The aim is to identify, among 11 crystals that contain zinc, one with a minimum direct gap of 2.18 eV within 0.06 eV, and to this end the candidates are calculated one at a time with PBE in Elk 10.4.9. Before these calculations were carried out, the crystal structures had been relaxed with a different method, r2SCAN. The table below lists the candidates together with their mean atomic mass, which is already known.

```
candidate                 mean atomic mass (u)
Zn4TeSe3 (P-43m)                          78.3
ZnCd2HgS4 (P3m1)                          77.4
ZnO (rock salt)                           40.7
ZnTe (wurtzite)                           96.5
ZnSe (zinc blende)                        72.2
KZnF3 (cubic perovskite)                  32.3
ZnPbSeS (Pmm2)                            95.9
ZnS (zinc blende)                         48.7
ZnTe (zinc blende)                        96.5
ZnS (wurtzite)                            48.7
Zn4Te2SeS (P3m1)                          78.5
```

Earlier results for crystals that contain zinc show that those with a higher mean atomic mass mostly have a smaller minimum direct gap, and this trend guides the choice of candidates.

The first crystal calculated is Zn4Te2SeS, which gives 0.49 eV. Because the value is below the target, ZnS (zinc blende) is tried next, since its mean atomic mass of 48.7 u is lower. It returns 2.15 eV. The search therefore ends with this crystal, which matches the target of 2.18 eV after two runs.